### BaS (rock salt): adjusting share of Ba replaced by Sr to reach a chosen volume per atom

Using PBEsol in Quantum ESPRESSO, we look for the share of Ba replaced by Sr at which the volume per atom of BaS (rock salt) comes to 26.4 Å³, with a tolerance of 0.3 Å³. Only the settings 0, 25, 75 and 100 % are open to us for calculations.

We start at 25 % and obtain 30.7 Å³.

We are above the target but cannot yet tell which way to go, so we run at 100 % as well. This gives 26.6 Å³. This meets the target of 26.4 Å³ within the tolerance, and the search finishes after two runs.